Share of Sc replaced by Al as a control on the mean nearest-neighbour distance of Sc3InN4 (Cmmm)

Calculations with PBE in Quantum ESPRESSO are used to determine the share of Sc replaced by Al at which Sc3InN4 (Cmmm) has a mean nearest-neighbour distance of 2.253 Å, to within 0.008 Å. No settings other than 0, 33.3, 66.7 and 100 % were considered in the runs.

Starting at 66.7 %, the result is 2.179 Å. The value is too low, but with only one point the direction is unclear. A run at 33.3 % gives 2.183 Å. The change was in the right direction but too small, so we go on to 0 % and obtain 2.253 Å. The value falls within the tolerance, and the search stops here, having used three runs.